Target longitudinal speed of sound among crystals of space group P-6m2 that contain tin

Among 16 crystals of space group P-6m2 that contain tin, one with a longitudinal speed of sound of 2.88 km/s (tolerance 0.10 km/s) is sought. Each candidate is calculated in turn with MACE-MPA-0 in MACE 0.3.16. The mean atomic mass, already known, is listed for each candidate:

| candidate | mean atomic mass (u) |
|---|---|
| CdCu2Sn | 89.55 |
| AgAu2Sn3 | 142.99 |
| Au2SnBi | 180.41 |
| Ag2AuSn | 132.85 |
| Ti3Fe3Sn2 | 68.57 |
| Ni3Ag3Sn2 | 92.14 |
| YMn6Si3Ge2Sn | 58.98 |
| InCoSn2 | 102.79 |
| In2Ni3Sn | 87.40 |
| Sc2CdSnO6 | 41.70 |
| Cu3Ag3Sn2 | 93.96 |
| Co4GeSn | 71.18 |
| Ni3SnBi | 100.75 |
| Cu2SnBi | 113.70 |
| Ni3CuSn2 | 79.51 |
| Ag3Au3Sn2 | 143.99 |

In earlier results for crystals of space group P-6m2 that contain tin, mean atomic masses and longitudinal speeds of sound mostly move in opposite directions, a higher mean atomic mass going with a lower longitudinal speed of sound. This guides the choice.

Start with Cu2SnBi: 3.18 km/s.

Above the target, so a higher mean atomic mass is needed: AgAu2Sn3, at 142.99 u, gives 2.84 km/s.

The answer is AgAu2Sn3, at 2.84 km/s, found in two runs.